How the product of resistivity and mean free path of Ni3Si (Cu3Au type) depends on pressure

I ran PBEsol in the unnamed code to find the pressure at which Ni3Si (Cu3Au type) reaches a product of resistivity and mean free path of 23.755 ×10⁻¹⁶ Ω m². The tolerance was 0.020 ×10⁻¹⁶ Ω m². I can only run it at 0, 1.5, 3 and 6 GPa.

Starting at 0 GPa, I got 24.235 ×10⁻¹⁶ Ω m².

My first run sat at the very end of the available settings. Its value came out too high. So the search can only move in one direction. I ran 1.5 GPa next. The result is 24.110 ×10⁻¹⁶ Ω m².

A linear estimate through the last two runs points to about 5.8 GPa. 6 GPa is the nearest setting available, and it gives 23.765 ×10⁻¹⁶ Ω m².

That result meets the target within the tolerance. No further runs are needed.